Our aim was to locate the pressure at which HgTe (zinc blende) has a mean nearest-neighbour distance of 2.7690 Å, allowing a deviation of 0.0060 Å, and we did this through a series of r2SCAN calculations in GPAW 26.7.0. The calculations could only be carried out at 0, 2, 4, 6 and 8 GPa, so the answer has to be read from these settings.

Our starting point was 6 GPa, where the calculation gave 2.7418 Å. The value obtained so far was too low, and since pressure usually brings the atoms closer together, the search moved to 2 GPa, which gave 2.8047 Å. The last two runs, joined by a straight line, point to about 4.3 GPa. At 4 GPa, the nearest setting we could use, the calculation gave 2.7707 Å. This lies within the tolerance, so the search ended here after three runs.